Data on InAs (zinc blende): volume per atom versus share of In replaced by Ga

The aim here is to find the share of In replaced by Ga at which the volume per atom of InAs (zinc blende) reaches 24.01 Å³ within 0.30 Å³, using r2SCAN calculations in the unnamed code. Runs are available at 0, 25, 50, 75 and 100 % and at no other settings, which means the setting in question can only be one of these.

The search begins at 0 %, where the result is 28.48 Å³. The first run sat at one end of the available settings, and its value came out too high. That left settings on one side only, so the search moved to 50 %, which gave 25.52 Å³. A linear estimate from the last two results places the target near 76 %. The closest setting available is 75 %, where the value is 24.12 Å³. This lies within the tolerance, so the search ends here after three runs.

Taken together, the runs described above are summarized below in the order of their execution.

<table>
<tr><th>share replaced (%)</th><th>volume per atom (Å³)</th></tr>
<tr><td>0</td><td>28.48</td></tr>
<tr><td>50</td><td>25.52</td></tr>
<tr><td>75</td><td>24.12</td></tr>
</table>